At which biaxial strain in the (001) plane does the volume per atom of Ba2HfPbO6 (P4/mmm) come to 15.4 Å³, within 0.1 Å³? This was determined from PET-OMAD-S calculations in UPET. Calculations can be carried out at -0.75, 0, +0.75 and +1.5 % only.

A first calculation was made at +0.75 %, giving 15.2 Å³. The value so far is too low. Since stretching a crystal usually gives it more volume, the next run uses +1.5 %, which gives 15.4 Å³. The target of 15.4 Å³ is thus met within tolerance, and the search stops here.